# Finding the biaxial strain in the (0001) plane that gives W2SeS3 (P3m1) a chosen in-plane stress

For W2SeS3 (P3m1) we are looking for the biaxial strain in the (0001) plane that gives an in-plane stress of -2.45 GPa, with a tolerance of 0.20 GPa. The calculations use GFN1-xTB in tblite 0.8.0. The settings we can run are -1, -0.5, +0.5 and +1 %, and those are the only ones available to us.

The first run is at +0.5 %, and it gives 1.12 GPa.

The value so far is too high. We know that more stretching needs more tensile stress, so the next setting should be on the side this points to. That is -1 %, and it gives -2.39 GPa. That is within the tolerance of the target, so the search ends here.